Search over share of Sr replaced by Mg for the wanted lattice parameter a of SrO (rock salt)

This part of the work searches over share of Sr replaced by Mg for SrO (rock salt) until its lattice parameter a matches 4.7866 Å to within 0.0500 Å, using PBEsol calculations in VASP. We can carry out the calculations at 0, 25, 50, 75 and 100 %, and at no other settings.

Starting from 75 %, we get 4.5652 Å. That is too low, and one run doesn't tell us which way to go, so we tried 25 % next. It gives 4.9869 Å.

Following a straight line through the last two runs, the target should be near 49 %. At 50 %, the nearest setting available, we get 4.8049 Å. That is within the tolerance, so the search ends here after three runs.